Among 11 crystals that contain arsenic, one with a density of states near the Fermi level of 0.501 states/eV per atom, within 0.020 states/eV per atom, is to be found. Candidates are calculated one at a time with PBEsol in Quantum ESPRESSO 7.5. Known mean nearest-neighbour distance of the candidates, from previous calculations:

| candidate | mean nearest-neighbour distance (Å) |
|---|---|
| SrCaNi4As4 (C2/m) | 2.4989 |
| WSiAs (P4/nmm) | 2.5556 |
| LaNi2As2 (P4/nmm) | 2.5391 |
| IrPbAsP (P3m1) | 2.4147 |
| GaAsN2 (P-4m2) | 2.0147 |
| Al3GaAs2N2 (R3m) | 2.0679 |
| CsYNi4As4 (C2/m) | 2.4617 |
| Al2GaAsN2 (I-4m2) | 2.0309 |
| AlIn2AsN2 (Imm2) | 2.0734 |
| B2AsN (P3m1) | 1.7213 |
| BaHg2As2 (I4/mmm) | 2.9013 |

Among crystals that contain arsenic, a larger mean nearest-neighbour distance has mostly gone with a higher density of states near the Fermi level in earlier results. The choice is guided by this. The search starts with LaNi2As2, for which a density of states near the Fermi level of 0.414 states/eV per atom is obtained. Since the last value falls short of the target, a candidate with a larger mean nearest-neighbour distance is chosen. WSiAs (2.5556 Å) gives 0.505 states/eV per atom. The target of 0.501 states/eV per atom is met by this crystal. The search is complete after two runs.